Among 13 titanium vacancies, I searched for one with a defect formation energy of 1.8 eV, within 0.2 eV. The calculations used PBE in VASP 6.6.1, one candidate per run.

Here is the outward shift of the neighbours of each candidate, taken from earlier calculations.

| candidate | crystal structure | defect | mean outward shift of neighbours (Å) |
|---|---|---|---|
| Ti4C3N | R-3m | Ti vacancy (next to 3 C and 3 N), cell of 31 atoms | 0.07 |
| ZrTi2H3 | Ama2 | Ti vacancy (site 1 of 2), cell of 23 atoms | -0.14 |
| Ti3IrSi4 | Pm | Ti vacancy (site 1 of 3), cell of 31 atoms | -0.15 |
| TiNb2CN2 | P-3m1 | Ti vacancy, cell of 23 atoms | 0.08 |
| Ti2Ag | I4/mmm | Ti vacancy, cell of 26 atoms | -0.02 |
| Ti3CN2 | P-3m1 | Ti vacancy (next to 6 N), cell of 23 atoms | 0.08 |
| LiTi2SbS6 | R3 | Ti vacancy (site 1 of 2), cell of 29 atoms | 0.04 |
| ZrHfTi2Se8 | Pm | Ti vacancy (site 1 of 2), cell of 23 atoms | -0.12 |
| ZrTi3Si4 | Pm | Ti vacancy (site 2 of 3), cell of 31 atoms | -0.09 |
| Ti2C | Fd-3m | Ti vacancy, cell of 23 atoms | 0.07 |
| BaSr2Ti2SnO9 | P3m1 | Ti vacancy (site 2 of 2), cell of 29 atoms | 0.17 |
| Ti | fcc | Ti vacancy, cell of 26 atoms | 0.05 |
| TiVO4 | Cmmm | Ti vacancy, +1% biaxial strain in the (001) plane, cell of 23 atoms | 0.20 |

Earlier results tell us something about titanium vacancies. When the outward shift of the neighbours is larger, the defect formation energy is mostly higher too. I relied on that.

I started with the Ti vacancy in TiNb2CN2, which gives 2.7 eV. That is too high. So the next candidate has a smaller outward shift of the neighbours: the Ti vacancy in Ti, at 0.05 Å. It gives 1.9 eV. That settles it, after two runs in total.